### Matching a target minimum direct gap within a set of crystals that contain niobium

We want to find, among 8 crystals that contain niobium, one whose minimum direct gap is 0.40 eV to within 0.10 eV. Each candidate is calculated in turn with LDA in FLEUR. These calculations start from structures that had already been relaxed with PBE+D3(BJ). Each candidate's mean atomic mass is known in advance, as shown in the following table.

| candidate | structure | mean atomic mass (u) |
|---|---|---|
| Nb2O5 | C2/m | 37.97 |
| ScNbP2I2 | Pm | 75.60 |
| NbF5 | I4/m | 31.32 |
| NbSbC2 | R3m | 59.67 |
| Nb2O5 | C2/c | 37.97 |
| NbBiI8 | C2/m | 131.71 |
| NbBiBr8 | C2/m | 94.11 |
| ScNbP2Br2 | Pm | 59.94 |

Earlier results for crystals that contain niobium show that those with a higher mean atomic mass mostly have a smaller minimum direct gap, and this guides which candidate to try next. For NbF5, the first candidate, the calculation yields 4.44 eV. That is too high, so a crystal with a higher mean atomic mass is next: NbBiI8, whose mean atomic mass is 131.71 u. It gives 0.36 eV. This is the crystal we were looking for, so the search ends here, after two runs.